At which pressure does the density of CdCu2SiSe2S2 (Fmm2) come to 4.95 g/cm³, within 0.01 g/cm³? We answer this with calculations using r2SCAN in the unnamed code. Only the settings 0, 0.5, 1 and 2 GPa were available for the calculations.

The search begins at 0 GPa, with a result of 4.92 g/cm³. The value so far is too low. Since pressure raises the density, the next setting should lie on the side that corrects this, so we try 1 GPa, which gives 4.98 g/cm³. A straight line through the last two runs reaches the target at about 0.50 GPa. The nearest available setting is 0.5 GPa, which gives 4.95 g/cm³. Since the result now agrees with the target within the tolerance, no further runs are needed.